# Which of the crystals that contain cadmium has the wanted effective electron mass

Calculations in VASP 6.6.1 with r2SCAN give the effective electron mass of one candidate at a time. The search covers 12 crystals that contain cadmium. The target is 0.20 mₑ, within 0.02 mₑ. The minimum direct gap of every candidate is known from earlier calculations. Here they are.

| candidate | structure | minimum direct gap (eV) |
|---|---|---|
| ZnCdGe2O6 | R3 | 2.76 |
| AlGaCdTe4 | I-4 | 2.05 |
| Cd2SeS | P-4m2 | 1.21 |
| InCdS2Br | C2/m | 1.89 |
| Cd6TeSeS4 | P3m1 | 0.30 |
| BaCdF4 | R-3m | 5.02 |
| Ca3Zn2CdSe3S3 | P31m | 2.04 |
| Zn3CdTe2Se2 | Pm | 1.12 |
| ZnGa2In2CdO8 | Pm | 1.41 |
| CdGeTeS | R3m | 0.93 |
| Cs2CdSe2O6 | R-3m | 4.47 |
| MgCd2Hg3S6 | P3m1 | 0.59 |

Earlier results for crystals that contain cadmium show a trend. Those with a larger minimum direct gap mostly have a larger effective electron mass. This guides the choice. We start with Cd6TeSeS4. The result is 0.12 mₑ. Below target, so the search turns to a larger minimum direct gap. Zn3CdTe2Se2 has 1.12 eV and gives 0.11 mₑ. Zn3CdTe2Se2 did not follow the trend. Its result lies further from the target. Clearly minimum direct gap is only part of the picture. The search goes on. Since the result is too low, the next candidate should have a larger minimum direct gap. We choose InCdS2Br, with 1.89 eV, and obtain 0.48 mₑ. The linear estimate is a minimum direct gap of about 1.31 eV. Nearest among the rest is ZnGa2In2CdO8, with 1.41 eV. Its result is 0.21 mₑ. This is close enough to 0.20 mₑ. The answer is ZnGa2In2CdO8, with 0.21 mₑ, after four runs.